For ZnCdTe2 (P-4m2), the biaxial strain in the (001) plane is changed until the density is 5.825 g/cm³, within 0.007 g/cm³. All runs are done with revTPSS in VASP. Only the values -3, -2, -1 and 0 % can be sampled in the calculations.

The starting point is 0 %. It gives 5.726 g/cm³. The value is too low at this point. We moved to -1 %, since stretching a crystal usually lowers its density. The new value is 5.771 g/cm³. The last two runs, joined by a straight line, point to about -2.2 %. At -2 %, the nearest available setting, the result is 5.820 g/cm³. This meets the target of 5.825 g/cm³ within the tolerance. The search ends.